# Lattice parameter c of BeCu2GeTe4 (I-4) as a function of share of Te replaced by Se

Calculations with r2SCAN+D3(BJ) in the unnamed plane-wave code were used to determine the share of Te replaced by Se at which the lattice parameter c of BeCu2GeTe4 (I-4) reaches 11.1139 Å, within 0.0500 Å. No settings other than 0, 25, 50, 75 and 100 % were considered in the calculations.

The value obtained in the first run, at 0 %, is 11.5914 Å.

The extreme setting used first gave too high a value. Consequently, only the settings on one side were left to be tried, and the run with 50 % followed, yielding 11.1008 Å.

This value lies within the tolerance, so the search was concluded after two runs.